I looked for the biaxial strain in the (110) plane at which the density of InP (zinc blende) comes to 4.61 g/cm³, within 0.02 g/cm³, using PET-MAD-S 1.6 in UPET. The available settings for runs are -1.2, 0, +1.2 and +2.4 %, and no others.

Run one, at 0 %: 4.71 g/cm³. The value so far is too high. Since stretching a crystal usually lowers its density, the next run was +1.2 %, which gave 4.64 g/cm³. Right direction, too short a step. Going further, to +2.4 %, gives 4.56 g/cm³. The search ends without a setting inside the tolerance. +1.2 % and +2.4 % are neighbours, and 4.61 g/cm³ falls between their results, yet both miss it. +1.2 % comes closest with 4.64 g/cm³. Interpolating linearly between the two gives about +1.6 % for 4.61 g/cm³.